For Zr3O2 (R-3c), we search for the thickness of a film with (10-11) faces that brings the mean nearest-neighbour distance to 2.183 Å, within 0.002 Å. Each run uses PBEsol in the unnamed code. The available runs use 6.9, 9.2, 11.5 and 13.8 Å, and nothing lies in between.

A first run at 13.8 Å returns 2.192 Å. The search starts at the end of the available range, but the value there is too high. As a result, every remaining candidate lies on one side, and 9.2 Å comes next. It yields 2.172 Å. The target lies between the results at 9.2 Å and 13.8 Å, so the next run is at 11.5 Å, between them. It gives 2.184 Å. This meets the target of 2.183 Å within the tolerance, after three runs in total.